### Adjusting the pressure to reach a set change in volume per atom in Sr2TaBiO6 (Pmm2)

We sought the pressure at which the change in volume per atom of Sr2TaBiO6 (Pmm2) reaches −2.95 % to within 0.40 %, using PET-OMat-S calculations in UPET. Runs are available at 2, 4, 6 and 8 GPa and at no other settings.

At 4 GPa, the initial run gave a value of −5.72 %.

With the value too low and only one run available, the direction was uncertain, so a second calculation was carried out at 2 GPa. It gave −3.06 %.

With this value inside the tolerance, the search was concluded.